Using PBE in VASP, we calculate the effective hole mass of 9 crystals of three elements in sequence until one reaches 2.26 mₑ within 0.08 mₑ. Before the calculations, each crystal structure was relaxed with PBEsol. For each candidate, the band gap is known from earlier calculations and is listed below.

```
candidate,band gap (eV)
Y2InN3 (C2/m),1.58
SiGe3O8 (C2),3.80
SnSiO4 (C2),2.62
Zn3PbTe4 (P6_3mc),0.36
Hf3N2O3 (Cmcm),3.33
AlInAs2 (P-4m2),0.73
Si3CO8 (C2),5.95
Al3As2P (Cm),1.42
GaAlN2 (R3m),2.69
```

For crystals of three elements, a larger effective hole mass has mostly been found together with a larger band gap, and the selection relies on this.

The search begins with Zn3PbTe4. Its calculated effective hole mass is 0.56 mₑ. Since the value lies below the target, we choose Hf3N2O3, a crystal with a larger band gap (3.33 eV). It returns 0.94 mₑ. The value is too low. Next comes Si3CO8, with a larger band gap of 5.95 eV, giving 2.23 mₑ. No further candidates need to be examined, since this crystal meets the tolerance.